This search looks for a crystal with a density of 6.32 g/cm³, within 0.20 g/cm³, among 14 crystals that contain sulfur. The density is calculated with r2SCAN+rVV10 in VASP 6.6.1, one candidate at a time. For all candidates, the mean atomic mass is known in advance. It is listed in the following table.

```json
[
  {"candidate": "PtS2", "structure": "CdI2 type", "mean atomic mass (u)": 86},
  {"candidate": "KScS2", "structure": "P4/mmm", "mean atomic mass (u)": 37},
  {"candidate": "CdS", "structure": "rock salt", "mean atomic mass (u)": 72},
  {"candidate": "SnS", "structure": "Pnma", "mean atomic mass (u)": 75},
  {"candidate": "PtS2", "structure": "R3m", "mean atomic mass (u)": 86},
  {"candidate": "PbS2", "structure": "fluorite", "mean atomic mass (u)": 90},
  {"candidate": "LaAlS3", "structure": "cubic perovskite", "mean atomic mass (u)": 52},
  {"candidate": "LaTlS2", "structure": "P4/mmm", "mean atomic mass (u)": 102},
  {"candidate": "Mg2CdS3", "structure": "Immm", "mean atomic mass (u)": 43},
  {"candidate": "MoS2", "structure": "R3m", "mean atomic mass (u)": 53},
  {"candidate": "PbS2", "structure": "R3m", "mean atomic mass (u)": 90},
  {"candidate": "MoS2", "structure": "P-6m2", "mean atomic mass (u)": 53},
  {"candidate": "CuS", "structure": "rock salt", "mean atomic mass (u)": 48},
  {"candidate": "HfS2", "structure": "CdI2 type", "mean atomic mass (u)": 81}
]
```

For crystals that contain sulfur, earlier results show a trend. Where the mean atomic mass is higher, the density is mostly higher. The choice of candidates follows this trend. The first candidate is CuS. Its density comes out as 5.59 g/cm³. Since the value is too low, the next crystal needs a higher mean atomic mass. MoS2 (R3m) has a mean atomic mass of 53 u. Its calculated value is 4.91 g/cm³. MoS2 (R3m) breaks the expected tendency. Its result is further from the target than before. The mean atomic mass is therefore not the only factor. Since the value is too low, the next crystal needs a higher mean atomic mass. SnS has a mean atomic mass of 75 u. Its calculated value is 5.08 g/cm³. This result is too low. The next candidate therefore has a higher mean atomic mass. It is PbS2 (fluorite), with a mean atomic mass of 90 u. Its result is 6.00 g/cm³. The result lies below the target. The search moves to a higher mean atomic mass. The next candidate is LaTlS2, with 102 u. It yields 6.33 g/cm³. With 6.33 g/cm³, LaTlS2 meets the target. In total, five runs were made.